## Crystals that contain yttrium: identification of a crystal with a specified band gap

Among 15 crystals that contain yttrium, a crystal with a band gap of 2.232 eV, within 0.200 eV, was sought. The band gap was calculated for one candidate at a time with LDA in GPAW 26.7.0. The calculations used crystal structures that had been relaxed with PBEsol. Known values of the mean atomic mass for the candidates are as follows.

```
candidate  structure  mean atomic mass (u)
Y2CdSe4       spinel                  86.6
YNbO4          P-4m2                  41.0
Y2ScAl3N6       P3m1                  32.3
Y2ScAlO6         R-3                  34.6
Lu2YAlO6         R32                  56.2
Li2LuYF8         I-4                  35.8
YInMoGeS8      I-4m2                  52.4
Y2AlGaN4          Cm                  41.3
YIr5          P6/mmm                 175.0
YNbSe4         P-4m2                  82.9
RbYSO           Pmm2                  55.6
Y3AlN4          P3m1                  43.7
LuYAl2O6       Fm-3m                  41.4
YTaCu2Si4       P4mm                  63.7
YSc3B2N6          Cm                  27.5
```

Within crystals that contain yttrium, earlier results link a higher mean atomic mass to a smaller band gap in most cases. The candidates were chosen on this basis.

First, RbYSO was calculated. The result is 1.058 eV. This is below the target, so a crystal with a lower mean atomic mass was chosen next: Y2ScAl3N6, whose mean atomic mass is 32.3 u. It gives 2.345 eV. This crystal is the one sought, and the search ends after two runs.